The target is a volume per atom of 11.20 Å³ for TaC (rock salt), within 0.01 Å³. We calculate with r2SCAN in the unnamed plane-wave code to locate the biaxial strain in the (001) plane that gives it. Runs are available at -0.5, 0, +0.5 and +1 % and at no other setting.

The first run, at 0 %, gives 11.10 Å³. It is known that stretching a crystal usually gives it more volume. As the present result is too low, the search continues with +1 % and finds 11.30 Å³. The last two runs define a straight line that hits the target at about +0.50 %. We calculate at the nearest available setting, +0.5 %, which gives 11.20 Å³. The result lies within the tolerance, which ends the search after three runs.